Which of the crystals of space group P6_3/mmc has the wanted elastic constant C11?

The task is to find which of 9 crystals of space group P6_3/mmc has an elastic constant C11 of 49.0 GPa, within 10.0 GPa. For this, the elastic constant C11 of one candidate after another is calculated with PBEsol, using Quantum ESPRESSO.

From earlier calculations, the volume per atom is already available for every candidate. These values are shown below.

```
candidate,volume per atom (Å³)
ScAgO2,13.5
ZrAs,19.9
Na3As,24.8
AlInO3,10.9
GaCuO2,10.9
AlCuO2,9.9
LiBC,7.5
Na3Sb,28.9
InCuO2,13.6
```

In earlier results for crystals of space group P6_3/mmc, crystals with a larger volume per atom mostly showed a lower elastic constant C11. Candidates are therefore picked with this trend in mind. A value of 655.5 GPa is obtained for LiBC, the first candidate. This result is too high, so a crystal with a larger volume per atom is chosen next: Na3Sb, whose volume per atom is 28.9 Å³. It gives 43.0 GPa. Na3Sb meets the target with 43.0 GPa, after two runs.